## Finding the share of Zr replaced by Ti that gives ZrC (rock salt) the wanted bulk modulus

The goal is a bulk modulus of 246.71 GPa, within 2.00 GPa, for ZrC (rock salt). The setting to adjust is the share of Zr replaced by Ti, and each run uses PBEsol in VASP. Keep in mind that calculations are possible at 0, 25, 50, 75 and 100 % only.

A first calculation at 75 % yields 251.85 GPa. Next, to find out which way to move from a value that is too high, we run at 50 %: 242.70 GPa. In the end, neither 50 % nor 75 % gives a result within the tolerance, although 246.71 GPa lies between their results and the two settings are neighbours. The closer one is 50 %, at 242.70 GPa. A straight line through both results hits the target near 61 %.